The question addressed here is at which biaxial strain in the (001) plane the mean nearest-neighbour distance of Ga2Cu (P4/mmm) reaches 2.4914 Å, within 0.0008 Å, and calculations with GPAW 26.7.0 at the LDA level are used to answer it. In practice this question can only be addressed at 0, +1.5, +3 and +4.5 %, since these are the only settings at which runs are possible.

The opening run is made at 0 % and returns 2.4868 Å. The result so far was too low, and since stretching a crystal usually moves its atoms apart, the next run used +3 %, which gave 2.4972 Å. On a linear estimate the target lies at about +1.3 %, and at +1.5 %, the nearest setting available, one obtains 2.4913 Å. Since this meets the target of 2.4914 Å within the tolerance, the search ended here, having required three runs in all.

For reference, the table below lists every run discussed so far, arranged in the sequence in which it was performed.

| strain (%) | mean nearest-neighbour distance (Å) |
|---|---|
| 0 | 2.4868 |
| 3 | 2.4972 |
| 1.5 | 2.4913 |